Which of 13 crystals of two elements has a minimum direct gap of 3.939 eV, within 0.100 eV? We calculate the minimum direct gap one candidate at a time with PBE+SOC in SIESTA 5.4.2. Structures used here come from earlier relaxations with PBEsol.

The following table gives the known mean atomic mass for all candidates.

| candidate | structure | mean atomic mass (u) |
|---|---|---|
| Na2O | antifluorite | 20.66 |
| Si7Sn | Cm | 39.41 |
| Si2Ge | Imma | 42.93 |
| SiGe3 | P-4m2 | 61.49 |
| Li2Se | antifluorite | 30.95 |
| KF | rock salt | 29.05 |
| Na3Sb | Fm-3m | 47.68 |
| Rb2O | antifluorite | 62.31 |
| SiC | wurtzite | 20.05 |
| SiGe2 | P3m1 | 57.78 |
| SiSn | wurtzite | 73.40 |
| K3Sb | Fm-3m | 59.76 |
| GaAs | zinc blende | 72.32 |

The choice is guided by earlier results for crystals of two elements: where the mean atomic mass is higher, the minimum direct gap is mostly smaller.

The first candidate is Na3Sb, and its minimum direct gap comes out as 0.348 eV. Too low. The next choice is Na2O, whose mean atomic mass of 20.66 u is lower, and its result is 1.977 eV. This is too low, so the next candidate has a lower mean atomic mass: SiC, with 20.05 u. It gives 3.968 eV. With this, the crystal that was looked for is found.